### Finding the biaxial strain in the (0001) plane at which Sc2GaInO6 (R3) has a desired mean nearest-neighbour distance

Calculations with PBE in VASP 6.6.1 were used to locate the biaxial strain in the (0001) plane at which the mean nearest-neighbour distance of Sc2GaInO6 (R3) came to 2.060 Å, within 0.001 Å. Only the settings 0, +0.5, +1 and +1.5 % were available for the calculations.

The first run, at +0.5 %, gave 2.049 Å.

The next step followed from the fact that stretching a crystal usually moves its atoms apart. Given that the value so far was too low, +1.5 % was evaluated and produced 2.060 Å.

With this value within the tolerance, the search ended.